## Control of effective electron mass in BaSrZr2O6 (Pmm2) by strain along [001] under uniaxial stress

At which strain along [001] under uniaxial stress does the effective electron mass of BaSrZr2O6 (Pmm2) reach 0.48 mₑ, within 0.01 mₑ? This is answered by calculations with LDA in VASP. The setting can take only the values -2.4, 0, +1.2 and +2.4 %, and each run uses one of these.

At 0 %, the starting point, the result is 0.56 mₑ. The result exceeds the target, but from one run alone the direction of change is unknown. A second run at +1.2 % gives 0.57 mₑ. The result moved in the wrong direction. A run at −2.4 %, on the other side, gives 0.47 mₑ. With 0.47 mₑ at −2.4 %, the target of 0.48 mₑ is met. In all, three runs were made.